Calculations with PBEsol in GPAW 26.7.0 are used to find a suitable biaxial strain in the (0001) plane for Ti3Al (P6_3/mmc). The target is a maximum zone-centre phonon frequency without LO shift of 350.18 cm⁻¹. The tolerance is 1.00 cm⁻¹. Only the settings -2.25, -1.5, -0.75 and 0 % are available for runs.

The starting setting is −0.75 %. The calculated value there is 330.80 cm⁻¹. The first value falls short of the target. To find the direction, a second run is made at 0 %. Its result is 321.72 cm⁻¹. A linear estimate from the last two runs puts the target near −2.35 %. The closest setting that can be used is −2.25 %. It gives 350.40 cm⁻¹. This meets the tolerance. The workflow ends the search.